# Search over biaxial strain in the (0001) plane for a set strain normal to the plane of Mo2TeSe3 (P3m1)

Search for the biaxial strain in the (0001) plane that brings the strain normal to the plane of Mo2TeSe3 (P3m1) to −1.02 %, within 0.20 %, using SevenNet-0+D3(BJ) calculations in SevenNet. Calculations are limited to the settings -2.4, -1.2, +1.2 and +2.4 %.

First run at +2.4 %: −1.80 %. −1.2 % next, because the value is too low and a crystal that is stretched in a plane usually gets thinner across it. Result: 0.95 %. The last two runs, joined by a straight line, meet the target at roughly +1.4 %. Using +1.2 %, the nearest available, gives −0.92 %. Inside the tolerance, so search finished. Total: three runs.